# Choosing among point defects in crystals that contain aluminium by maximum gap near the Fermi level

The task is to find, among 15 point defects in crystals that contain aluminium, one with a maximum gap near the Fermi level of 1.636 eV within 0.200 eV. Candidates are calculated one after another using PBE+D3(BJ) in CP2K. Earlier calculations give the distance to the site's neighbours of each candidate, as listed in the table below.

| candidate | crystal structure | defect | mean distance to neighbours (Å) |
|---|---|---|---|
| AlCuTe2 | I-42d | Hg-doped, cell of 32 atoms | 2.806 |
| Al2SbAs | P-4m2 | Ge-doped, cell of 32 atoms | 2.641 |
| AlInAsP | Pmm2 | 25% S, −1.5% biaxial strain in the (001) plane | 2.536 |
| AlInAs2 | P-4m2 | 12.5% Cd, +2.4% biaxial strain in the (001) plane | 2.634 |
| Al4AsP3 | R3m | Ge-doped, cell of 32 atoms | 2.444 |
| AlIn4As5 | I-4m2 | 25% Mg | 2.636 |
| AlGaInP3 | P3m1 | Cd-doped, cell of 36 atoms | 2.555 |
| Al2SbP | P-4m2 | Sn-doped, cell of 32 atoms | 2.613 |
| Al2O3 | R-3c | Ga-doped, cell of 40 atoms | 1.997 |
| AlP | zinc blende | Cd-doped, cell of 32 atoms | 2.519 |
| Al3In2As5 | Imm2 | 10% Ge | 2.545 |
| AlInP2 | R3m | 25% Sn | 2.618 |
| Al3GaIn2N6 | P31m | Si-doped, cell of 36 atoms | 1.820 |
| CaAlF5 | C2/c | Pb-doped, cell of 28 atoms | 2.249 |
| GaAlAs2 | P-4m2 | In-doped, cell of 32 atoms | 2.617 |

Earlier results for point defects in crystals that contain aluminium show that those with a larger distance to the site's neighbours mostly have a smaller maximum gap near the Fermi level, and we use this to guide the choice.

The first candidate is AlInP2 with 25% Sn, whose maximum gap near the Fermi level comes out at 0.327 eV. Too low. A smaller distance to the site's neighbours should help, so Cd-doped AlP is next, with a distance to the site's neighbours of 2.519 Å. It gives 1.576 eV. As this falls within the tolerance, the search ends with this crystal, after two runs in total.